Picking a crystal by its mean nearest-neighbour distance from crystals that contain platinum

Here we have 13 crystals that contain platinum, and we look for one with a mean nearest-neighbour distance of 2.45 Å, within 0.02 Å. The mean nearest-neighbour distance is calculated for one candidate at a time with PBE in GPAW 26.7.0.

The mean atomic mass is already known for every candidate. Here it is:

```
candidate       structure  mean atomic mass (u)
AlPt                P2_13                 111.0
CoPtSi4            P4/mmm                  61.1
LaGa2FePt           I-4m2                 105.9
Na2PtI6             Fm-3m                 111.4
Al5Pt              P4/mmm                  55.0
CoPtSi       half-Heusler                  94.0
SrCaPt3O8             R3m                  64.7
Al6CoPt             P-6m2                  52.0
NiPtGe              I-4m2                 108.8
Al2CuPt            P4/mmm                  78.1
PtPb            NiAs type                 201.1
Ti3Pt3Si2Ge           P-6                  95.3
TiPtRuSi2           I-4m2                  80.0
```

We can use a trend seen in earlier results for crystals that contain platinum. Those with a higher mean atomic mass mostly have a larger mean nearest-neighbour distance, which tells us where to look.

Our first candidate, PtPb, gives 2.83 Å.

The value is above the target. We move to a lower mean atomic mass and pick Na2PtI6, with 111.4 u, which gives 2.98 Å.

Na2PtI6 moved us away from the target, which the rule of thumb did not predict. This shows that the mean atomic mass is only part of the story. We continue the search. Since the result is too high, the next candidate should have a lower mean atomic mass. We take Al5Pt (55.0 u) and get 2.78 Å.

Too high. So we look for a lower mean atomic mass and choose Al6CoPt, at 52.0 u. Its result is 2.47 Å.

This crystal meets the target of 2.45 Å, so no more candidates need to be checked. In total the search took four runs.